We sought the biaxial strain in the (0001) plane at which the density of MgZnTe2 (P3m1) reaches 4.660 g/cm³ within 0.010 g/cm³, using PBEsol calculations in VASP. Calculations are available only at the following settings: -1.6, -0.8, 0, +0.8 and +1.6 %.

The first setting, 0 %, gives a value of 4.677 g/cm³. It is known that stretching a crystal usually lowers its density. As the value so far was too high, the search moved to +0.8 %, where the result was 4.629 g/cm³. The search ends without a setting that meets the tolerance. The target of 4.660 g/cm³ falls between the results obtained at 0 % and +0.8 %, which are adjacent among the available settings. The nearest value, 4.677 g/cm³, belongs to 0 %. A straight line between the two results would reach the target at about +0.28 %.